We determine the share of Al replaced by In at which Al5GaN6 (P31m) has a formation energy of -0.2171 eV/atom. The tolerance is 0.0600 eV/atom. Calculations use PET-MAD-S 1.6 as implemented in UPET 0.3.1. Calculations are available only at 0, 20, 60, 80 and 100 %.

We start at 20 %. This gives -1.2185 eV/atom. This value is too low. One run does not show the direction, so we try 60 %. It gives -0.6952 eV/atom. The last two runs define a straight line. This line meets the target at about 97 %. We use 100 %, the nearest available setting, and obtain -0.2044 eV/atom. The target is met at 100 %, with -0.2044 eV/atom. The search used three runs in total.